Our goal here: a mean nearest-neighbour distance of 2.280 Å for Hf8C5 (R-3m), within 0.002 Å, by choosing the right biaxial strain in the (0001) plane. All runs are done with SevenNet-0 in SevenNet 0.13.0. You can pick from -2, -1, 0, +1 and +2 %, and no other settings are possible for the runs.

We start at 0 % and get 2.272 Å. We know that stretching a crystal usually moves its atoms apart. With the current value too low, that points towards +2 %, and the run there gives 2.287 Å.

A linear estimate from the last two runs points to about +1.1 %. We take +1 %, the closest available setting, and get 2.280 Å. That falls within the tolerance, so the search is finished.

The following table gives each run mentioned so far, in the order in which it was made.

```
strain (%)  mean nearest-neighbour distance (Å)
0                                         2.272
2                                         2.287
1                                         2.280
```